The aim is to find, among 8 films with (101) faces that contain silicon, one with a surface energy of 2.6 J/m² to within 0.1 J/m². Each candidate was calculated in turn with PBEsol in the unnamed code. The table gives the mean nearest-neighbour distance of each candidate, taken from earlier calculations.

| candidate | crystal structure | film | mean nearest-neighbour distance (Å) |
|---|---|---|---|
| ZrSiO4(101) | I4_1/a | 12.9 Å | 1.7228 |
| SiO2(101) | P4_12_12 | 8.2 Å | 1.6311 |
| Co5Si3Ge2(101) | P4/mmm | 10.8 Å | 2.3124 |
| NiRuSi4(101) | P4/mmm | 6.4 Å | 2.3070 |
| VMo4Si2Ge(101) | I4/mcm | 4.3 Å | 2.4735 |
| Hf3Si2(101) | P4/mbm | 6.4 Å | 2.5912 |
| Th3Si2(101) | P4/mbm | 5.4 Å | 2.7461 |
| Ta2Si(101) | I4/mcm | 9.7 Å | 2.5655 |

Going by earlier results for films with (101) faces that contain silicon, candidates with a larger mean nearest-neighbour distance should mostly have a higher surface energy, so the choice is made on that basis.

The first candidate is Co5Si3Ge2(101), with a surface energy of 1.5 J/m².

The value is too low, so the next candidate, Hf3Si2(101), has a larger mean nearest-neighbour distance (2.5912 Å). It yields 2.6 J/m².

This crystal matches the target of 2.6 J/m², and the search stops.